## Crystals of space group C2/m screened for a given transverse speed of sound

Among 10 crystals of space group C2/m, one with a transverse speed of sound of 0.72 km/s ± 0.10 km/s is to be found. PBE calculations in the unnamed code are made for one candidate at a time. For reference, volume per atom is listed below for all candidates, taken from calculations made earlier.

| candidate | volume per atom (Å³) |
|---|---|
| GaInO3 | 12.8 |
| TiAl6Mo | 15.4 |
| AgAuPd2 | 16.5 |
| NaLi3H8Cl4O4 | 12.4 |
| Cd2Sb2O7 | 16.3 |
| InAg7O4 | 19.3 |
| TiNbV2O8 | 10.8 |
| Nb3Cr2N5 | 10.1 |
| V2Cd2O7 | 14.6 |
| K2MgFeF6 | 14.1 |

For crystals of space group C2/m, earlier results indicate that the transverse speed of sound is mostly lower when the volume per atom is larger. This trend was applied when selecting candidates.

A first calculation for TiAl6Mo yields 4.85 km/s.

With the result above the target, InAg7O4 is calculated next, as its volume per atom of 19.3 Å³ is larger. This yields 0.72 km/s.

This crystal matches the target of 0.72 km/s within the tolerance and is taken as the result of the search.